Among 12 crystals of space group C2, a crystal with a Debye temperature of 396 K, within 10 K, was sought. Candidates were calculated one after another with PET-OMat-S in UPET. Earlier calculations had provided the volume per atom for every candidate. These values are given in the following table.

```
candidate,volume per atom (Å³)
Cd2Cu3AgSn2Se8,26.2
Ni3Pd3C2,11.6
YSc2In3N6,12.8
In2CuAuSn6,25.3
Zr2HfTiSi4Ge4,16.9
Ga4Co6GeSn3,14.9
Cu2B2Te3S,19.7
Ga3InHg2Se8,28.2
In4NiAuSn4,24.4
Ta2Mo8Si3Ge3,15.2
Cd2HgTeSeS,30.9
Al3In5Te8,32.3
```

In selecting candidates, I relied on the trend found earlier for crystals of space group C2: those with a larger volume per atom mostly showed a lower Debye temperature.

The first candidate was YSc2In3N6, whose Debye temperature came out as 538 K.

As the result lay above the target, Zr2HfTiSi4Ge4 was taken next for its larger volume per atom of 16.9 Å³, and it gave 451 K.

From the last two results, a straight line suggested a volume per atom of about 19.5 Å³. Among those left, Cu2B2Te3S was nearest at 19.7 Å³, and its result was 331 K.

The closest value obtained was 451 K, for Zr2HfTiSi4Ge4. The results up to that point, read together with the rule used to choose candidates, indicated that the wanted crystal would have a volume per atom between 16.9 Å³ and 19.7 Å³. Because no remaining candidate had a volume per atom within that range, the search was concluded after three runs without a match.